The task is to determine the biaxial strain in the (0001) plane that brings the band gap of ZrHf3Se4S4 (P3m1) to 0.67 eV ± 0.01 eV, by calculations with PBE in CP2K 2026.2. Prior to the calculations, each structure was relaxed using PBE+D3(BJ). Runs can be performed at 0, +0.8, +1.6 and +2.4 % and at no other settings.

The search begins at 0 %, which gives 0.52 eV. A value too low at the extreme setting leaves settings on one side only. Of these, +1.6 % comes next. Its result is 0.68 eV. This is within the tolerance, and the search ends.